# Reaching a chosen volume per atom in Ga2O3 (C2/m) by adjusting biaxial strain in the (100) plane

At which biaxial strain in the (100) plane does the volume per atom of Ga2O3 (C2/m) reach 11.170 Å³, within 0.020 Å³? To answer this, calculations with GFN1-xTB in tblite are run at several settings. Runs can be made at 0, +1.5, +3 and +4.5 %, but not at values in between or beyond these.

Starting at +4.5 %, we obtain 11.610 Å³. The result up to this point is too high. It is known that stretching a crystal usually gives it more volume, so the setting has to be shifted accordingly, and with +3 % the calculation gives 11.452 Å³. A linear estimate from the last two runs places the target at roughly +0.3 %, so the next run is at the nearest available setting, 0 %. It gives 11.182 Å³. Since this is within the tolerance, no further runs are needed, and the search ends after three runs.